**Finding the strain along [001] under uniaxial stress that gives CaF2 (fluorite) a wanted transverse strain**

At which strain along [001] under uniaxial stress does the transverse strain of CaF2 (fluorite) reach 0.22 %, within 0.02 %? We answer this with PBE calculations in CP2K. The choice is limited to -1, -0.5, +0.5 and +1 %, the only settings at which runs can be made.

Start with +1 %: the result is -0.20 %. Because a crystal that is stretched in one direction usually shrinks across it, a value that is too low points to +0.5 %. That run gives -0.10 %. A straight line through the last two runs reaches the target at about -1.10 %. The nearest available setting is -1 %, which gives 0.21 %. This meets the target within the tolerance, and the search ends.